BaCaMn2Bi4 (P4mm): dependence of the strain normal to the plane on biaxial strain in the (100) plane

Target: a strain normal to the plane of 1.61 % (tolerance 0.20 %) for BaCaMn2Bi4 (P4mm), adjusted through the biaxial strain in the (100) plane. Method: PBEsol, VASP 6.6.1. The computed settings are restricted to -2, -1, +1 and +2 %.

A first run was made at -1 %. It gives 0.80 %. It is known that a crystal that is stretched in a plane usually gets thinner across it. As the value so far is too low, the next run used -2 % and yielded 1.64 %. This value lies within the tolerance of the target, and the search stops here. An interpolation between the runs gives about -1.96 % as the setting for exactly 1.61 %.